# Search among crystals of three elements for a given effective electron mass

Among 13 crystals of three elements, one with an effective electron mass of 0.295 mₑ, within 0.020 mₑ, is to be found. Candidates are calculated one at a time with PBEsol+D3(BJ) in GPAW. Structures were relaxed beforehand with PBEsol, not with the method used here. Earlier calculations give the following values of minimum direct gap for the candidates.

```
candidate  structure  minimum direct gap (eV)
CdSiAs2        I-42d                      0.6
Na4HgP2         R-3m                      1.1
IClO             R-3                      1.4
Al3AsP2         P3m1                      2.4
CaSO4         I4_1/a                      6.1
Cd3Te2Se        Imm2                      0.5
MgCd2S3         Imm2                      1.7
ZnSiO3          C2/m                      2.8
Al2GaN3         Immm                      2.8
Cd4SeS3        P-43m                      0.9
CsCu2Br3        Cmcm                      1.5
CaTeO4        I4_1/a                      2.1
Cd3SeS2        I-4m2                      0.8
```

Previous results for crystals of three elements indicate that a larger minimum direct gap mostly comes with a larger effective electron mass. Candidates were chosen with this in mind.

For Na4HgP2, taken first, the effective electron mass is 0.220 mₑ. To bring the result up, CsCu2Br3 is calculated next, with a larger minimum direct gap of 1.5 eV. It gives 0.305 mₑ. The target of 0.295 mₑ is met by this crystal. The search is complete after two runs.